Tuning the minimum direct gap of SiC (R3m) by varying the strain along [1-100] under uniaxial stress

The task is to find the strain along [1-100] under uniaxial stress that gives SiC (R3m) a minimum direct gap of 3.08 eV within 0.01 eV. Each run is a PBEsol calculation in Quantum ESPRESSO 7.5. We can run the calculations at 0, +1.2, +2.4 and +3.6 % and at no other setting.

Starting at +2.4 %, the result is 3.00 eV. The value is below the target. With a single point the direction is unknown, so I tried 0 % next, which gives 3.08 eV. This is close enough to 3.08 eV, and the search ends after two runs.